For Al2GaInO6 (Cm), which biaxial strain in the (100) plane brings the band gap to 2.433 eV, within 0.030 eV? Each trial is a PBE calculation in Quantum ESPRESSO. The available settings are -3, -1.5, 0, +1.5 and +3 %. There are no runs at any other setting.

First run, at 0 %: 2.561 eV. +1.5 % next, since the result is too high and a single run shows no direction. It gives 2.424 eV. That is close enough to 2.433 eV, within the tolerance, so the search ends after two runs. For exactly 2.433 eV, interpolation between runs gives about +1.40 %.